# Share of Ga replaced by B as a control on the volume per atom of AlGa3In2As6 (Cm)

We search for the share of Ga replaced by B that brings the volume per atom of AlGa3In2As6 (Cm) to 22.22 Å³, with a tolerance of 0.30 Å³. Each run uses LDA in GPAW. The calculations can be set up for the following settings and no others: 0, 33.3, 66.7 and 100 %.

The search begins at 0 %, with a result of 23.89 Å³. The first result, taken at an end of the range, was too high. This leaves only one direction open. Running with 66.7 % gives 20.36 Å³. A straight line through the last two runs reaches the target at about 32 %. The nearest available setting is 33.3 %, which gives 22.06 Å³. This meets the target of 22.22 Å³ within the tolerance, and the search stops.